# Na4PNF2 (P3m1): solving for the pressure that yields a given lattice parameter a

The question here is at which pressure the lattice parameter a of Na4PNF2 (P3m1) reaches 3.624 Å, within 0.009 Å. We answer it with SevenNet-l3i5 calculations in SevenNet 0.13.0. The settings available for a run are 0, 3, 6 and 9 GPa, and nothing in between.

To begin, we calculate at 6 GPa. The result is 3.678 Å.
The current result is too high. It is known that pressure usually shortens the lattice parameters, so the search continues with 9 GPa. This gives 3.623 Å.
This meets the target within the tolerance. The search took two runs in total.